This section asks which biaxial strain in the (001) plane gives HfTiNb2N4 (P2/m) a density of 9.167 g/cm³, within 0.010 g/cm³. Each run is a PBE calculation in VASP. The choice is restricted to the settings -1.5, -0.75, 0, +0.75 and +1.5 %, since runs are possible at these values only.

The first run, at +1.5 %, gives 8.908 g/cm³.

It is well established that stretching a crystal usually lowers its density. With the current value too low, the sensible next choice is 0 %, and it yields 9.050 g/cm³.

A linear estimate from the last two results puts the target near -1.24 %. We therefore run at -1.5 %, the closest available setting, and obtain 9.195 g/cm³.

With the target bracketed by -1.5 % and 0 %, a run at -0.75 % is the natural next step, and it gives 9.122 g/cm³.

The target of 9.167 g/cm³ falls in the gap between two neighbouring settings, -1.5 % and -0.75 %. Since neither result is within the tolerance, there is no setting to report. The best available is -1.5 %, which gives 9.195 g/cm³, and a linear estimate between the two places the target at about -1.21 %.

The following table brings together each of the runs described above, kept in their original order.

\begin{tabular}{lr}
\hline
strain (\%) & density (g/cm³) \\
\hline
1.5 & 8.908 \\
0 & 9.050 \\
-1.5 & 9.195 \\
-0.75 & 9.122 \\
\hline
\end{tabular}